At which strain along [1-100] under uniaxial stress does the minimum direct gap of AlP (wurtzite) come to 1.9 eV, within 0.1 eV? Calculations with WC in FLEUR MaX-R8.1 answer this. Each crystal structure had first been relaxed with PBE, and these calculations build on that. Runs are available only at the following settings: 0, +1, +2 and +3 %.

The search starts at 0 %, which gives 2.3 eV. Since the first value, taken at one end of the available settings, was too high, the remaining candidates all lie on a single side. Next comes +1 %, and it gives 2.2 eV. The direction was right, but the step was too small. At +2 %, further along, the result is 2.1 eV. That moved in the right direction, though not far enough. The next run, at +3 %, gives 1.9 eV. That falls within the tolerance, which completes the search in four runs.